The target is a maximum zone-centre vibration frequency of 630 cm⁻¹ for ZnSiN2 (R-3m), with a tolerance of 5 cm⁻¹. The share of Si replaced by Ge is varied, and each setting is calculated with PBEsol in VASP. Only the values 0, 33.3, 66.7 and 100 % can be sampled in the calculations.

The starting point is 66.7 %. It gives 659 cm⁻¹.

The value is too high. With one run, the direction is not yet known. A second run at 0 % gives 721 cm⁻¹.

A linear estimate from the last two runs puts the target near 98 %. The closest setting is 100 %. It gives 627 cm⁻¹.

This result lies close enough to the target of 630 cm⁻¹. The search stops after three runs.